Goal: the pressure at which the lattice parameter a of Ge2SnPbTe5 (P3m1) reaches 4.21 Å, within 0.01 Å. Calculations use rev-vdW-DF2 in Quantum ESPRESSO. Calculations can be done for 0, 0.5, 1 and 2 GPa and for no other settings.

First setting 0 GPa. The value comes out as 4.27 Å.
Pressure usually shortens the lattice parameters. The value so far is too high. So 0.5 GPa is tried next. It gives 4.25 Å.
Right direction, too short a step. Next: 1 GPa. Result: 4.24 Å.
The last two points on a straight line give about 2.50 GPa for the target. The run goes to 2 GPa, the nearest option, and gives 4.21 Å.
This is close enough. The search is complete after four runs.